Calculations with PBE in GPAW were run on one candidate at a time to find which of 8 films that contain germanium had an ionisation energy of 5.87 eV, within 0.07 eV.

Values of mean nearest-neighbour distance for each candidate, taken from earlier calculations, were as follows.

```
candidate       crystal structure                     film  mean nearest-neighbour distance (Å)
Ge2SiN4(010)               P2_1/m                    7.6 Å                                 1.76
Ge5Se4O6(0001)                  –  10 Å, Se at the surface                                 1.94
HfGeO4(100)                  Cmmm                   13.1 Å                                 1.93
GeSe2(110)                  I-42d                   12.8 Å                                 2.35
GeSnN2(010)                  Ima2                   11.7 Å                                 1.95
GeTe(11-20)                   R3m                   10.5 Å                                 2.73
GePb2C(11-20)                 R3m                    4.1 Å                                 2.36
SiGe2C(11-20)                P3m1                    3.6 Å                                 2.00
```

Among films that contain germanium, a larger mean nearest-neighbour distance had mostly gone with a lower ionisation energy in earlier results, and the choice was guided by this.

1. The first candidate was GeSnN2(010), with an ionisation energy of 4.44 eV.
2. Since the last result fell short of the target, Ge2SiN4(010) was tried next, as its mean nearest-neighbour distance of 1.76 Å was smaller. It gave 5.88 eV.

The candidate Ge2SiN4(010) gave 5.88 eV, which met the target, and the search stopped after two runs.